### Finding the biaxial strain in the (0001) plane that gives GeSb4Te7 (P-3m1) the wanted minimum direct gap

I want to find the biaxial strain in the (0001) plane at which GeSb4Te7 (P-3m1) has a minimum direct gap of 0.38 eV, to within 0.01 eV. The runs use LDA in CP2K. These calculations start from structures relaxed earlier with r2SCAN+rVV10. The setup allows runs at -2.4, -1.2, 0 and +1.2 %, with no settings in between or beyond these.

The first run, at 0 %, gives 0.24 eV. Too low so far. Since a single run gives no direction, a second one follows at -1.2 %, with 0.31 eV. The straight line through the two latest points crosses the target at roughly -2.4 %. At -2.4 %, the nearest setting, the value is 0.38 eV. With this result inside the tolerance, the search is complete after three runs.